## Screening crystals of space group C2/m that contain oxygen by density

Which of 9 crystals of space group C2/m that contain oxygen has a density of 7.055 g/cm³, within 0.070 g/cm³? We calculated the density one candidate at a time with LDA in the unnamed code. For each candidate the mean atomic mass was known beforehand, as the table shows.

```json
[
  {"candidate": "Li2TaNbO6", "mean atomic mass (u)": 38},
  {"candidate": "MgZn3O4", "mean atomic mass (u)": 36},
  {"candidate": "V2Mn2O7", "mean atomic mass (u)": 29},
  {"candidate": "Zn3CuO4", "mean atomic mass (u)": 40},
  {"candidate": "Sr2HfSnO6", "mean atomic mass (u)": 57},
  {"candidate": "HfSiGe2O8", "mean atomic mass (u)": 40},
  {"candidate": "HfSnPb2O6", "mean atomic mass (u)": 81},
  {"candidate": "WSiGe2O8", "mean atomic mass (u)": 40},
  {"candidate": "SiGe2SnO8", "mean atomic mass (u)": 35}
]
```

Earlier results for crystals of space group C2/m that contain oxygen show that those with a higher mean atomic mass mostly have a higher density, which guides the choice among these candidates.

1. The first candidate is V2Mn2O7, whose density comes out as 4.240 g/cm³.
2. The result is under the target, so the next choice was Sr2HfSnO6, with its higher mean atomic mass of 57 u. It gives 7.272 g/cm³.
3. This is too high, so we turned to a crystal with a lower mean atomic mass: HfSiGe2O8, whose mean atomic mass is 40 u, gives 7.024 g/cm³.

The target, 7.055 g/cm³, is thus matched within the tolerance, and the search ends with this crystal after three runs.